We sought the biaxial strain in the (11-20) plane at which the minimum direct gap of BiFeO3 (R3c) reaches 3.657 eV, within 0.010 eV, using HSE06 calculations in the unnamed plane-wave code. Runs are available at -2, -1, 0, +1 and +2 % and at no other settings.

Starting at 0 %, we obtain 3.567 eV. The value falls short of the target. To establish the direction of change, we ran a second calculation at -2 %, which yields 3.447 eV. The previous step increased the deviation from the target. The next setting, +2 %, lies on the opposite side and gives 3.656 eV. With the target of 3.657 eV now matched within the tolerance, the search ends after three runs.

The following table gives every run mentioned above, in the sequence in which the runs were carried out.

\begin{tabular}{lr}
\hline
strain (\%) & minimum direct gap (eV) \\
\hline
0 & 3.567 \\
-2 & 3.447 \\
2 & 3.656 \\
\hline
\end{tabular}